Tuning the mean nearest-neighbour distance of SiC (wurtzite) by biaxial strain in the (0001) plane

Target: a mean nearest-neighbour distance of 1.8612 Å for SiC (wurtzite), within 0.0010 Å. Setting: biaxial strain in the (0001) plane. Method: Tersoff in LAMMPS 22 Jul 2025. Calculations are available only at -1, -0.5, 0, +0.5 and +1 %.

At 0 %, the result is 1.8711 Å. The value so far is too high. Since stretching a crystal usually moves its atoms apart, the next run uses −1 %. It gives 1.8572 Å. A linear estimate from the last two runs gives about −0.71 %. We run at −0.5 %, the closest setting, and obtain 1.8641 Å. Results for −1 % and −0.5 % enclose the target of 1.8612 Å. These settings are neighbours, and both miss the tolerance. The best result is 1.8641 Å, for −0.5 %. Interpolating linearly gives an estimate of about −0.71 %.